This memo tracks a search: for SiS2 (P3_221), what pressure brings the lattice parameter a to 5.6204 Å within 0.0100 Å? Each run uses r2SCAN+D3(BJ)-ATM in the unnamed code. The settings available for runs are 0, 1.5, 3 and 4.5 GPa, and only those.

At 0 GPa, the first result is 5.7055 Å. So far the result is too high. We know that pressure usually shortens the lattice parameters, so that points to 1.5 GPa as the next setting. It gives 5.6269 Å. That is inside the tolerance, so the search stops here after two runs.